Exercise: search 11 crystals of space group Imm2 for a net spin moment per atom outside the frozen 4f shells of 0.63 μB. The tolerance is 0.06 μB. We calculate one candidate at a time with PBE in VASP.

Earlier calculations provide one number per candidate, the volume per atom. The table shows them.

| candidate | volume per atom (Å³) |
|---|---|
| TbFe11Re | 12.9 |
| SmTiVFe10 | 13.2 |
| TbTiFe11C | 12.5 |
| TbAl7Fe5 | 14.5 |
| SmNi9W3 | 13.3 |
| DyTiFe5Co6 | 12.7 |
| Tb3Al3CoPd2 | 19.8 |
| SmAl7NiCu4 | 15.0 |
| Ho3Cr3Si5Ge | 16.8 |
| ErTiFe8Co3 | 12.8 |
| TbFe9Mo3 | 13.5 |

Among crystals of space group Imm2, a larger volume per atom mostly goes with a smaller net spin moment per atom outside the frozen 4f shells. This is known from earlier results. It helps us choose the next candidate.

A first calculation for SmTiVFe10 yields a net spin moment per atom outside the frozen 4f shells of 1.28 μB.

The result exceeds the target. The next candidate should have a larger volume per atom. We take SmAl7NiCu4, whose volume per atom is 15.0 Å³, and obtain 0.00 μB.

We draw a straight line through the last two results. It reaches the target near a volume per atom of 14.1 Å³. The closest candidate left is TbAl7Fe5 (14.5 Å³), which gives 0.65 μB.

That is close enough to 0.63 μB. This crystal is our answer.